At what pressure does the band gap of BaTiO3 (R3m) reach 2.472 eV, within 0.030 eV? Calculations with PBE in the unnamed code were used to find out. Calculations are available only at the following settings: 0, 3, 6 and 12 GPa.

At 12 GPa, the starting point, the result is 2.063 eV.

The first run sat at one end of the available settings and its value came out too low. That leaves only the settings on one side, so the next run uses 6 GPa, which gives 2.303 eV.

From the last two runs, a linear estimate places the target at about 1.8 GPa. At 3 GPa, the closest available setting, the result is 2.454 eV.

This is within the tolerance of the target, so the search stops here after three runs.